Screening crystals that contain iron for a target net spin moment per atom

Goal: find which of 8 crystals that contain iron has a net spin moment per atom of 0.641 μB, within 0.040 μB. We calculate the net spin moment per atom one candidate at a time with PW91 in GPAW 26.7.0. We take structures that were relaxed beforehand with PBEsol, not with the method of these calculations. The densities of states near the Fermi level of the candidates come from earlier calculations and are listed below.

```
candidate,structure,DOS within 0.2 eV of the Fermi level (states/eV per atom)
FeCoPd2,Heusler,1.506
Zn2FeW,P4/mmm,0.484
MnFePt,P3m1,1.014
FePt,CsCl type,1.303
Fe2Co4GePb,P4/mmm,0.737
Fe2Co5Pt3,P3m1,1.129
FePd3,Cu3Au type,0.868
TaFe2W,Heusler,0.877
```

Earlier results for crystals that contain iron show that those with a higher density of states near the Fermi level mostly have a larger net spin moment per atom. This guides the choice of candidates.

We start with MnFePt and get 2.093 μB. Since the value is too high, we try Zn2FeW, which has a lower density of states near the Fermi level (0.484 states/eV per atom). Result: 0.650 μB. The result meets the target of 0.641 μB, so this crystal is the answer.